At which pressure does the Grüneisen parameter of LiF (rock salt) come to 1.441, to within 0.010? This is answered here by PBE calculations using Quantum ESPRESSO 7.5. Runs are limited to the following settings: 0, 5, 10, 15 and 20 GPa.

At 15 GPa, a value of 1.415 is obtained. As the result is too low and a single run does not indicate the direction, a second calculation is performed at 20 GPa, yielding 1.359.

The last step went in the wrong direction, so 5 GPa, on the other side, is tried next. It gives 1.598. The target lies between the results at 5 GPa and 15 GPa, so 10 GPa is tried next. It gives 1.490. A setting that meets the tolerance is not found. The target, 1.441, is bracketed by the results for the neighbouring settings 10 GPa and 15 GPa. The closer of these is 15 GPa, which gives 1.415. An estimate of about 13.3 GPa for the setting that would reach the target is obtained by linear interpolation.